Crystals that contain gold screened for a given Fermi velocity

A Fermi velocity of 2.6 ×10⁵ m/s, within 0.2 ×10⁵ m/s, is looked for among 8 crystals that contain gold. Candidates are calculated singly with r2SCAN in Quantum ESPRESSO. The crystal structures had been relaxed with PBEsol before these calculations.

The table below gives the known mean atomic mass of every candidate.

| candidate | mean atomic mass (u) |
|---|---|
| BaMnAu2 (P4/mmm) | 146.6 |
| CuAuO2 (P-3m1) | 73.1 |
| AgAuPt2 (Pmm2) | 173.8 |
| ScAlCdAu (F-43m) | 95.3 |
| AuPd (R-3m) | 151.7 |
| AgAuO2 (P-3m1) | 84.2 |
| ZnAu3 (Cu3Au type) | 164.1 |
| Ni2AgAu (Pmm2) | 105.6 |

Earlier results for crystals that contain gold show that those with a higher mean atomic mass mostly have a higher Fermi velocity. This was used to guide the choice of candidates.

The first candidate is AuPd, for which 5.5 ×10⁵ m/s is obtained.

Since the value is too high, a lower mean atomic mass is looked for. Ni2AgAu (105.6 u) is chosen and gives 2.7 ×10⁵ m/s.

Since the result lies within the tolerance of the target, the search among the crystals is ended here, after two runs.